The biaxial strain in the (0001) plane at which LaMg2Ni9 (R-3m) attains a prescribed in-plane stress

This search seeks the biaxial strain in the (0001) plane for which the in-plane stress of LaMg2Ni9 (R-3m) equals -2.6 GPa within 0.2 GPa. All runs are PET-OMat-S calculations in UPET. Only the settings -1, -0.5, +0.5 and +1 % are available for calculation.

The first run, at -0.5 %, gives -1.2 GPa. The last result was too high. The relevant physical fact is that more stretching needs more tensile stress. Accordingly, -1 % was chosen next. This run gave -2.5 GPa. This is within the tolerance. The search is complete.